The aim is to identify the share of In replaced by Sc for which the volume per atom of InCuO2 (R-3m) equals 13.70 Å³ to within 0.05 Å³. This is addressed by calculations with the unnamed code at the HSE06 level. Only the settings 0, 33.3, 66.7 and 100 % could be sampled in the runs.

The search is started at 33.3 %, which yields 13.44 Å³. This value is too low. Since a single run does not show in which direction the setting must be changed, a second calculation is performed at 100 %, which gives 12.78 Å³. A straight line through the last two results reaches the target at about 7 %. The nearest available setting, 0 %, gives 13.71 Å³. Since the deviation from 13.70 Å³ is within the tolerance, this setting was accepted and the search was terminated after three runs.